The question is at which strain along [100] under uniaxial stress the transverse strain of Zr2HfTiO8 (I-42m) reaches -0.734 %, within 0.080 %. I answered it with r2SCAN calculations in VASP 6.6.1. The available settings for runs are -3, -1.5, +1.5 and +3 %, and no others.

At +1.5 %, the first run gives -0.380 %.
The value so far is too high. Since a crystal that is stretched in one direction usually shrinks across it, the next run was +3 %, which gave -0.715 %.
That is close enough to -0.734 %, so no further runs are needed.